The aim was to find the pressure for which the lattice parameter c of TaMoTe2S2 (P3m1) equals 12.945 Å within 0.020 Å. All runs used rev-vdW-DF2 in CP2K 2026.2. Calculations are available only at the following settings: 0, 1, 2 and 3 GPa.

We began at 0 GPa, which yields 13.137 Å. It is known that pressure usually shortens the lattice parameters. As the value so far was too high, the search moved to 2 GPa, where the result was 12.808 Å. A straight line through the last two runs reaches the target at about 1.2 GPa. The nearest available setting, 1 GPa, gives 12.951 Å. This agrees with the target of 12.945 Å within the tolerance, and the search ends after three runs.